### Screening crystals that contain titanium for a target density of states near the Fermi level

We have 10 crystals that contain titanium and want the one with a density of states near the Fermi level of 0.385 states/eV per atom, allowing 0.020 states/eV per atom. The density of states near the Fermi level is calculated with r2SCAN+rVV10 in the unnamed code for one candidate at a time. The table below lists the mean nearest-neighbour distance for each candidate, taken from earlier calculations.

```
candidate     structure  mean nearest-neighbour distance (Å)
Ti5Nb             P-62m                               2.8911
TiPdSi            P-62m                               2.5017
TiNiGe            P-62m                               2.4527
Ti5Cu3           P4/mmm                               2.6757
Sr2TiFeO6        P4/mmm                               2.0675
TiTaRu2            P2/m                               2.6392
Ti5Ir3           P4/mmm                               2.6769
Sr2Ti2As2OF2     I4/mmm                               2.3622
Ti3Rh2Mo         P4/mmm                               2.6568
HfTiSi2Ge2         F222                               2.6244
```

We pick candidates with one trend in mind. In earlier results for crystals that contain titanium, a larger mean nearest-neighbour distance mostly came with a higher density of states near the Fermi level. We start with TiPdSi. Its density of states near the Fermi level is 0.510 states/eV per atom. That is too high, so the next candidate should have a smaller mean nearest-neighbour distance: TiNiGe, with 2.4527 Å. It gives 0.586 states/eV per atom. The result for TiNiGe is further off, although the rule of thumb said otherwise. This shows that the mean nearest-neighbour distance does not tell the whole story. We go on. We need a lower result, which points to a smaller mean nearest-neighbour distance. Sr2Ti2As2OF2, with 2.3622 Å, gives 0.374 states/eV per atom. We are within the tolerance now, so the search stops here with this crystal after three runs.